Searching among crystals that contain barium for a wanted Drude plasma energy

Here we search 15 crystals that contain barium for one with a Drude plasma energy of 2.285 eV, with a tolerance of 0.080 eV. Each step is a PBEsol calculation in the unnamed code for a single candidate.

From earlier calculations, we already know the volume per atom of each candidate. They are listed here.

| candidate | structure | volume per atom (Å³) |
|---|---|---|
| BaAlGe | P-6m2 | 27.476 |
| BaRh2As2 | I4/mmm | 20.644 |
| BaAlGe | I4_1md | 27.059 |
| BaIn2AuGe | I4mm | 25.161 |
| Ba2N | R-3m | 33.256 |
| BaCuSn3 | I4mm | 25.983 |
| BaPd2As2 | I4/mmm | 20.590 |
| BaNiCu2 | R3m | 19.879 |
| BaSn5 | P6/mmm | 30.885 |
| BaMgIn3 | I-4m2 | 28.541 |
| BaMgGa | P4/nmm | 29.372 |
| BaMgSi3 | I-4m2 | 21.601 |
| BaCuGe3 | I4mm | 20.477 |
| Ba3MgO | Pm-3m | 33.226 |
| BaNbO3 | cubic perovskite | 13.514 |

Among crystals that contain barium, earlier results show that the Drude plasma energy is mostly lower when the volume per atom is larger. This guides our choice of candidate. We start with BaMgSi3. The calculation gives 4.424 eV. To bring the value down toward the target, we try Ba2N, with a larger volume per atom of 33.256 Å³. The result is 2.241 eV. The search ends with Ba2N, at 2.241 eV. That meets the target, and it needed two runs.